Locating the pressure that yields a desired lattice parameter a for LiTi8O13 (R-3)

Using VASP with PBEsol, we search for the pressure that brings the lattice parameter a of LiTi8O13 (R-3) to 7.61 Å within 0.01 Å. The accessible settings are restricted to 0, 2, 4 and 8 GPa.

At 0 GPa, the initial calculation yields 7.67 Å. The value obtained so far is too high. It is known that pressure usually shortens the lattice parameters, so the search moves to 4 GPa and obtains 7.61 Å. The result is close enough to the target of 7.61 Å, so no further runs are needed.